The question here is at which pressure the reflectance at 589 nm of Ge3PbTe4 (R3m) reaches 56.11 %, to within 0.30 %. We answer it with r2SCAN (shifted to the PBEsol0 gap) calculations in VASP. Any answer must be taken from the settings that can actually be run, which are 0, 1, 2 and 3 GPa.

Starting at 3 GPa, the result is 57.60 %. With the first run at the end of the available range and its result too high, the search can only move one way. Next is 2 GPa, which gives 55.94 %. That is close enough to the target of 56.11 %, and the search stops after two runs. Interpolated between the runs, the setting for exactly 56.11 % is about 2.10 GPa.